The question is at which strain along [010] under uniaxial stress the volume per atom of Si3GeO8 (Immm) reaches 8.02 Å³, within 0.01 Å³. This is answered by calculations with PBEsol in ABINIT. It should be kept in mind that calculations are possible at -4.5, -3, -1.5 and 0 % and at no other settings.

The first run, at -4.5 %, gives 7.93 Å³. The value so far is too low. Since stretching a crystal usually gives it more volume, the next run uses -1.5 %, which gives 8.11 Å³. A straight line through the last two runs reaches the target at about -3.0 %. The nearest available setting is -3 %, which gives 8.02 Å³. That lies within the tolerance, and no further runs were needed.